### Screening of crystals that contain zinc by effective hole mass

The question is which of 12 crystals that contain zinc has an effective hole mass of 0.21 mₑ, within 0.03 mₑ. Candidates were calculated one after another with LDA using CP2K. The candidates are listed below together with their minimum direct gap, as determined in earlier calculations.

| candidate | minimum direct gap (eV) |
|---|---|
| ZnCd2Te2Se (Imm2) | 0.54 |
| Zn2GeTe3 (P3m1) | 1.03 |
| MgZnCd2S4 (R3m) | 1.37 |
| Zn2CdS3 (I-4m2) | 1.48 |
| ZnCdHgTe3 (Imm2) | 0.32 |
| La2ZrZnO6 (R-3) | 3.88 |
| Zn2GaPN4 (I-4) | 3.19 |
| ZnGeN2 (R-3m) | 1.14 |
| Zn2TeS (P-4m2) | 0.86 |
| ZnCd7S8 (P3m1) | 0.96 |
| ZnS (zinc blende) | 2.06 |
| Zn4Te3Se (Pmm2) | 1.04 |

In the search, use was made of the tendency, seen in earlier results for crystals that contain zinc, of a larger minimum direct gap to go mostly with a larger effective hole mass.

1. For La2ZrZnO6, the first candidate, the calculation gave 0.91 mₑ.
2. This result is too high, so a candidate with a smaller minimum direct gap was taken next: MgZnCd2S4, with a minimum direct gap of 1.37 eV. It gave 0.36 mₑ.
3. The two most recent results, joined by a straight line, point to a minimum direct gap of roughly 0.69 eV. ZnCd2Te2Se, with 0.54 eV, is the nearest remaining candidate, and its calculation gave 0.13 mₑ.
4. By a linear estimate from the two latest results, the target corresponds to a minimum direct gap of about 0.83 eV. The closest remaining candidate, Zn2TeS at 0.86 eV, yielded 0.22 mₑ.

This crystal was therefore identified as the one sought, after four runs.